For Al4SbAs3 (P-43m), the biaxial strain in the (001) plane is sought that brings the volume per atom to 23.76 Å³, within 0.03 Å³, using PET-OMAD-S+D3(BJ) calculations in UPET. The accessible settings are limited to -0.75, 0, +0.75 and +1.5 %.

The search starts at 0 %, which gives 23.66 Å³.

The value so far is too low. Since stretching a crystal usually gives it more volume, the next run uses +1.5 %, which gives 23.98 Å³.

A straight line through the last two runs reaches the target at about +0.47 %. The nearest available setting, +0.75 %, gives 23.83 Å³.

Between 0 % and +0.75 % the result crosses 23.76 Å³, yet neither setting falls within tolerance. The nearer of the two is +0.75 %, giving 23.83 Å³. Interpolating linearly between them gives about +0.44 % for the target.